### Screening films that contain iron for a target net spin moment per atom

Calculations with PBEsol in Quantum ESPRESSO, done for one candidate at a time, are used to find which of 11 films that contain iron has a net spin moment per atom of 1.785 μB, within 0.070 μB. The table below lists the density of states near the Fermi level of each candidate, taken from earlier calculations.

```
candidate	crystal structure	film	DOS within 0.2 eV of the Fermi level (states/eV per atom)
MnFeCo(100)	I4mm	7.0 Å	1.2
MnFeNi(100)	I4mm	3.6 Å	1.2
Fe2Ni(0001)	CdI2 type	4.8 Å	1.0
Fe2Co3Ni3(111)	–	8 Å, Co at the surface	1.0
FeCoNi2B2(110)	Fmm2	3.6 Å	0.8
FePt(110)	P4/mmm	3.8 Å	0.9
SrFePdGe2(100)	I-4m2	4.2 Å	0.8
VAlFeCo(110)	F-43m	4.0 Å	0.9
Al5Fe2Ni7(110)	–	14 Å, Fe at the surface	0.6
Fe2Si(10-10)	P-3m1	10.1 Å	0.7
FeCoNi2(110)	P4mm	5.2 Å	1.3
```

In earlier results for films that contain iron, those with a higher density of states near the Fermi level were mostly the ones with a larger net spin moment per atom. This is used to pick the next candidate.

Starting with FeCoNi2B2(110), the calculation gives 0.682 μB. Too low. Moving to a higher density of states near the Fermi level, the next choice is MnFeCo(100) (1.2 states/eV per atom), which yields 2.291 μB. This is too high, so a crystal with a lower density of states near the Fermi level comes next: Fe2Ni(0001), whose density of states near the Fermi level is 1.0 states/eV per atom. It gives 2.099 μB. The next candidate, FePt(110), has a lower density of states near the Fermi level (0.9 states/eV per atom), as the last result was too high. It gives 1.804 μB. Since the result falls within the tolerance of the target, this crystal is the answer and the search ends.